Matching a desired formation energy within a set of crystals of space group P6_3/mmc that contain phosphorus

To find a crystal among 9 crystals of space group P6_3/mmc that contain phosphorus whose formation energy is -0.62 eV/atom, within 0.04 eV/atom, we run PBEsol calculations in GPAW 26.7.0 for one candidate at a time.

The table below lists the mean nearest-neighbour distance of each candidate, taken from earlier calculations.

```
candidate  mean nearest-neighbour distance (Å)
HfP                                     2.5726
K3P                                     3.2572
ZrP                                     2.5935
CaCuP                                   2.5445
Li3P                                    2.4757
KZnP                                    2.6961
K5AuP2                                  2.9061
Na3P                                    2.8685
SrCuP                                   2.6220
```

Earlier results help here. Among crystals of space group P6_3/mmc that contain phosphorus, those whose mean nearest-neighbour distance is larger mostly have a formation energy that is higher, and this guides the choice. The first candidate is CaCuP, and its formation energy comes out as -0.90 eV/atom. This is too low, so we turn to a crystal with a larger mean nearest-neighbour distance: KZnP, with 2.6961 Å. It gives -0.45 eV/atom. Joining the two most recent results by a straight line, the target should lie at a mean nearest-neighbour distance of roughly 2.6388 Å. We therefore try SrCuP (2.6220 Å) and obtain -0.85 eV/atom. A search of this kind can end without a result, and this one did. The rule that steered the search, together with the values already obtained, places the wanted mean nearest-neighbour distance between 2.6220 Å and 2.6961 Å. None of the remaining candidates lies in that interval, and the closest result, -0.45 eV/atom, belonged to KZnP.